### Adjusting biaxial strain in the (001) plane to reach a target density in Ti7NiSi8 (Pm)

For Ti7NiSi8 (Pm), the biaxial strain in the (001) plane is sought at which the density equals 4.28 g/cm³ to within 0.01 g/cm³. The calculations employ SevenNet-l3i5 and were run in SevenNet 0.13.0. Calculations can be carried out only at the following settings: -2.4, -1.2, 0, +1.2 and +2.4 %.

The initial run was made at 0 % and produced 4.40 g/cm³. Because stretching a crystal usually lowers its density, a value that is too high indicates which side of the range to pursue. The run at +2.4 % was chosen on that basis and yields 4.28 g/cm³. This value agrees with the target of 4.28 g/cm³ within the tolerance, and the search ends here.